**Determination of the strain along [0001] under uniaxial stress at which AlGaCu2O4 (P-3m1) reaches a target volume per atom**

Objective: find the strain along [0001] under uniaxial stress at which the volume per atom of AlGaCu2O4 (P-3m1) reaches 10.48 Å³ within 0.01 Å³. Each run is a PBEsol calculation in VASP 6.6.1. Runs are available only at the following settings: -1, 0, +1 and +2 %.

The initial calculation at 0 % yields 10.43 Å³. The current result is too low. It is known that stretching a crystal usually gives it more volume. Accordingly, +2 % is chosen next. Result: 10.53 Å³. The last two results, joined by a straight line, put the target near +1.0 %. The run is made at +1 %, the closest available setting, and gives 10.48 Å³. The tolerance is met. No further runs are made.